Among 10 crystals of space group P4/mmm, we seek a Young's modulus of 179 GPa, within 10 GPa. Each trial is one PBE calculation in the unnamed plane-wave code. Start from volume per atom, known for each candidate from earlier calculations.

```
candidate   volume per atom (Å³)
MnAl                      13.229
Li2MgAg                   17.957
HfAl2PbO6                 10.430
BaCa4Si3                  30.223
BaHfSO2                   18.414
Sr2NbAlO6                 12.328
ScPb2SbO6                 13.784
MgIn3                     25.653
TaMoC2                    10.823
La2TlCdAg4                24.152
```

Guide: in earlier results for crystals of space group P4/mmm, the Young's modulus is mostly lower where the volume per atom is larger. Calculating TaMoC2 first yields a Young's modulus of 485 GPa. The result is above the target, so we move to a larger volume per atom and take MgIn3, at 25.653 Å³. Result: 28 GPa. A straight line through the last two results puts the target at a volume per atom of about 20.753 Å³. Of the crystals left, BaHfSO2 comes nearest (18.414 Å³), and it gives 175 GPa. This crystal meets the tolerance and ends the search.